### Finding the share of Ti replaced by Hf that gives Ti3Co3SiGe2 (P-6) the wanted maximum zone-centre vibration frequency

We want to know at what share of Ti replaced by Hf the maximum zone-centre vibration frequency of Ti3Co3SiGe2 (P-6) comes to 399.4 cm⁻¹, give or take 3.0 cm⁻¹. To find out, we run MACE-MPA-0 in MACE. Runs can only be done at the following settings: 0, 33.3, 66.7 and 100 %.

Starting at 0 %, we obtain 408.6 cm⁻¹. The first run used the setting at one end of the range, and its result was already too high. That leaves only the settings on one side, so the next run uses 33.3 %, which gives 392.6 cm⁻¹. Between 0 % and 33.3 % there is no further setting to try, and neither of them lands within the tolerance of the target. Of the two, 33.3 % comes closest with 392.6 cm⁻¹. If we draw a straight line between the results, 399.4 cm⁻¹ is reached at about 19 %.